# Which of the crystals that contain tungsten meets the formation energy requirement

The task is to find which of 13 crystals that contain tungsten has a formation energy of -0.597 eV/atom, within 0.020 eV/atom. We calculate the formation energy one candidate at a time with MACE-MPA-0+D3(BJ) in MACE.

We already know the mean nearest-neighbour distance of each candidate from earlier calculations, listed here.

\begin{tabular}{lr}
\hline
candidate & mean nearest-neighbour distance (Å) \\
\hline
NbReWS6 (Cm) & 2.4113 \\
W4MoS10 (Cm) & 2.4067 \\
W2Se3S (Cm) & 2.4805 \\
WMoTe2S2 (P-6m2) & 2.5690 \\
WTeS (R3m) & 2.5275 \\
WMo3Se8 (Imm2) & 2.5318 \\
W3Se5S (Cm) & 2.4866 \\
WMo2Se6 (Cm) & 2.5333 \\
WMo3S8 (Pmm2) & 2.4066 \\
WSe2 (P6\_3/mmc) & 2.5398 \\
W2Mo2SeS7 (Cm) & 2.4128 \\
WMoS4 (Pmmn) & 2.4043 \\
WMo3Se4S4 (Cm) & 2.4482 \\
\hline
\end{tabular}

The choice draws on earlier results for crystals that contain tungsten: where the mean nearest-neighbour distance is larger, the formation energy is mostly higher as well.

Starting with WMo2Se6, we obtain -0.663 eV/atom. The result falls short of the target. We move to a larger mean nearest-neighbour distance and take WMoTe2S2 (2.5690 Å), which yields -0.531 eV/atom. A linear estimate places the target at about 2.5512 Å in mean nearest-neighbour distance, so we run WSe2, whose mean nearest-neighbour distance of 2.5398 Å is nearest. The result is -0.593 eV/atom. This crystal fits the target of -0.597 eV/atom, and the search stops here.